**ZrHfO4 (Cmmm): volume per atom against share of O replaced by S**

Goal: the share of O replaced by S where ZrHfO4 (Cmmm)'s volume per atom comes to 14.988 Å³, within 0.500 Å³. Calculations are done with SevenNet-0 in SevenNet. We can run the calculation at 0, 25, 50, 75 and 100 % only.

The first run is at 50 %. It gives 17.252 Å³. Too high. One point cannot show the direction. We try 100 % and get 23.268 Å³. From the last two runs, a straight line puts the target at about 31 %. The nearest setting is 25 %. There we get 15.072 Å³. That is close enough. The search took three runs.